Which of 11 crystals of three elements has a Debye temperature of 236 K, within 10 K? The Debye temperature is calculated for one candidate at a time with r2SCAN in the unnamed plane-wave code.

Earlier calculations give the mean nearest-neighbour distance of every candidate. These values are collected in the following table.

```
candidate              mean nearest-neighbour distance (Å)
HfTiO4 (I4_1md)                                      1.970
Ti3CdC (Pm-3m)                                       2.286
TaNiSi (half-Heusler)                                2.438
FeCu3Se4 (P-43m)                                     2.384
VW3N4 (P-6m2)                                        2.146
Mo2SiP (P-6m2)                                       2.459
InCuSe2 (I-42d)                                      2.472
Al2NiRu (P4/mmm)                                     2.539
Ta4NbP5 (P-6m2)                                      2.534
ZrTaGe2 (P4/mmm)                                     2.661
Pt4GeTe5 (R-3m)                                      2.778
```

Among crystals of three elements, a larger mean nearest-neighbour distance has in earlier results mostly gone together with a lower Debye temperature. The search draws on this tendency.

The first candidate is Mo2SiP. Its Debye temperature comes out as 575 K. Since the value is too high, the next candidate should have a larger mean nearest-neighbour distance. For Pt4GeTe5 (2.778 Å), the result is 234 K. With this result the target is met within the tolerance. This crystal is the answer, and the search took two runs.